Finding the share of Sb replaced by As at which In4Sb3P (Pmm2) has a given lattice parameter b

We want the lattice parameter b of In4Sb3P (Pmm2) to be 9.156 Å, within 0.020 Å. The question is which share of Sb replaced by As gives this. Calculations with PET-OMat-S in UPET 0.3.1 answer it. The allowed settings are 0, 33.3, 66.7 and 100 %. We cannot run a calculation at any other setting.

Start with 100 %. The calculation returns 8.676 Å. Step 2. The value from the first run is too low. That run used an end setting, so all remaining settings lie on one side of it. We take 33.3 % next. The result is 9.000 Å. A straight line through the last two runs reaches the target at about 1 %. The nearest setting available is 0 %. It gives 9.152 Å. This value is close enough to the target of 9.156 Å. The search stops here.

The table below lists all runs described above, in the order in which they were made.

\begin{tabular}{lr}
\hline
share replaced (\%) & b (Å) \\
\hline
100 & 8.676 \\
33.3 & 9.000 \\
0 & 9.152 \\
\hline
\end{tabular}